The question: at which strain along [100] under uniaxial stress does the Fermi velocity of TiAg (P4/nmm) reach 4.180 ×10⁵ m/s, within 0.030 ×10⁵ m/s? Calculations with PBE in GPAW answer it. These calculations use structures that were relaxed with PBEsol. Only the settings -1.5, -0.75, 0, +0.75 and +1.5 % are open to us.

The starting point is -1.5 %. There the value is 3.675 ×10⁵ m/s. The first run used an extreme setting. Its value is too low. Only settings on one side remain. The next run uses 0 %. It gives 4.027 ×10⁵ m/s.

By a linear estimate, the target lies at about +0.65 %. The nearest setting available is +0.75 %, which yields 4.190 ×10⁵ m/s. The target was 4.180 ×10⁵ m/s. This result lies within the tolerance, so we stop after three runs.